**Tuning the lattice parameter a of W (bcc) by share of W replaced by Au**

At which share of W replaced by Au does the lattice parameter a of W (bcc) come to 3.252 Å, within 0.005 Å? Calculations with PBEsol, run in SIESTA 5.4.2, are used to settle this. The available settings are 0, 25, 50, 75 and 100 %, and runs at any other setting are not possible.

The initial run is made at 75 % and returns 3.221 Å. As the result is too low and the direction of change is not yet known, the workflow tries 50 % next and obtains 3.199 Å. The previous step went in the wrong direction, so the workflow turns to 100 %, on the opposite side, where it obtains 3.255 Å. The result is within the tolerance, so the workflow accepts it and stops the search. An interpolation between the calculated points places the exact value of 3.252 Å at about 97.8 %.